We have 10 crystals that contain aluminium. We want one whose band gap is 1.1 eV, give or take 0.1 eV. Candidates are calculated one by one with B3LYP in VASP. Before these calculations, each crystal structure had been relaxed with PBEsol. For each candidate we already have the mean atomic mass:

```
candidate  structure  mean atomic mass (u)
AlAs            Pa-3                    51
AlGaInSb3         Cm                    96
AlGaIn2N4        R3m                    48
GaAl3As4       P-43m                    56
GaAl3N4        P-4m2                    26
Al4As3P        P-43m                    45
Al2InAs3       I-4m2                    66
ScAlIn2O6         R3                    40
Ta3Al3N8          Pm                    53
Al2SbAs        P-4m2                    63
```

We use a rule from earlier results for crystals that contain aluminium. A higher mean atomic mass usually comes with a smaller band gap. This guides the choice.

AlAs comes first. Its band gap is 1.5 eV. The result is above the target. We move to GaAl3As4, with a higher mean atomic mass of 56 u. Its result is 2.4 eV. The result for GaAl3As4 moved away from the target, against the rule of thumb. So the mean atomic mass is not all that counts. We carry on. A higher mean atomic mass should bring the value down. So we try Al2InAs3, at 66 u. The result is 2.2 eV. Too high. The next candidate should have a higher mean atomic mass. We take AlGaInSb3 (96 u), which gives 1.1 eV. This is the crystal we were looking for.